The aim was to find, among 11 crystals that contain tin, one whose band gap is 0.465 eV to within 0.100 eV. I used PBE in Quantum ESPRESSO and calculated one candidate at a time.

The following table shows, for every candidate, the mean nearest-neighbour distance known from earlier calculations.

```json
[
  {"candidate": "AuSn2Sb", "structure": "P-3m1", "mean nearest-neighbour distance (Å)": 2.9648},
  {"candidate": "Nb6HgSn", "structure": "Pm-3", "mean nearest-neighbour distance (Å)": 2.7264},
  {"candidate": "ZrTiSn2O6", "structure": "P4mm", "mean nearest-neighbour distance (Å)": 2.0047},
  {"candidate": "SnPbTeSe", "structure": "P4/mmm", "mean nearest-neighbour distance (Å)": 3.1532},
  {"candidate": "VCo2Sn", "structure": "Heusler", "mean nearest-neighbour distance (Å)": 2.6050},
  {"candidate": "GeSnO4", "structure": "F-43m", "mean nearest-neighbour distance (Å)": 1.7694},
  {"candidate": "SnSiO4", "structure": "I-4", "mean nearest-neighbour distance (Å)": 1.6910},
  {"candidate": "VCoSn", "structure": "half-Heusler", "mean nearest-neighbour distance (Å)": 2.5135},
  {"candidate": "HfSiGe3SnAs8", "structure": "Pm", "mean nearest-neighbour distance (Å)": 2.4788},
  {"candidate": "Ba2SnS4", "structure": "Ama2", "mean nearest-neighbour distance (Å)": 2.6057},
  {"candidate": "BaSn2PbO6", "structure": "I-42m", "mean nearest-neighbour distance (Å)": 2.2215}
]
```

For crystals that contain tin, earlier results indicate that a larger mean nearest-neighbour distance mostly goes with a smaller value of band gap, and I chose the candidates with this in mind. For the first candidate, Nb6HgSn, the band gap is 0.000 eV. Since the result is too low, the next candidate has a smaller mean nearest-neighbour distance. I chose VCoSn (2.5135 Å), which gives 0.633 eV. A straight line through the last two results puts the target at a mean nearest-neighbour distance of about 2.5700 Å. Of the remaining candidates, VCo2Sn comes nearest, at 2.6050 Å. It gives 0.000 eV. After three runs, the search ends without a match. From the results so far and the rule that guided the search, I expected the wanted crystal to have a mean nearest-neighbour distance between 2.5135 Å and 2.6050 Å, but none of the untried candidates falls in that range. The closest result was that of VCoSn, at 0.633 eV.